To find the share of Si replaced by Sn at which the lattice parameter c of HfSi3O8 (C2) comes to 7.6124 Å (within 0.0400 Å), I did a series of PBE calculations with VASP. For the setting itself, the options are limited to 0, 33.3, 66.7 and 100 %.

At 66.7 %, the first result was 8.0805 Å. Too high, but with only one run I couldn't tell which way to move. A second run at 0 % gave 7.6013 Å. That was close enough, so the search ended after two runs. For exactly 7.6124 Å, interpolating between the runs suggests roughly 1.5 %.